### Finding the pressure at which NaCNO (R3m) reaches a target volume per atom

The question is at which pressure the volume per atom of NaCNO (R3m) reaches 12.87 Å³, within 0.10 Å³. This can be answered with calculations using r2SCAN in GPAW. Only the following settings can be run: 0, 2.5, 5, 7.5 and 10 GPa.

A first run at 0 GPa comes out at 13.93 Å³. The value so far is too high. Since pressure lowers the volume per atom, the next setting to try is 5 GPa, which gives 12.24 Å³. A linear estimate based on the last two runs suggests 3.1 GPa. The closest setting is 2.5 GPa, and the calculation there gives 12.93 Å³. That counts as a match for the target, and the search is finished after three runs.